# Finding the strain along [110] under uniaxial stress at which YVO4 (I4_1/amd) reaches a target volume per atom

Calculations with PBEsol in VASP 6.6.1 are used to find the strain along [110] under uniaxial stress at which the volume per atom of YVO4 (I4_1/amd) equals 13.112 Å³ to within 0.005 Å³. Within this work, runs are possible at -1.5, 0, +1.5 and +3 % and at no other settings.

Starting at +3 %, the calculation gives 13.210 Å³. It is known that stretching a crystal usually gives it more volume. With the present value too high, the next run therefore uses 0 %, which yields 13.149 Å³. A straight line through the last two runs reaches the target at about −1.8 %. The nearest available setting is −1.5 %, and it gives 13.113 Å³. Since this result is close enough to the target of 13.112 Å³, the search ends.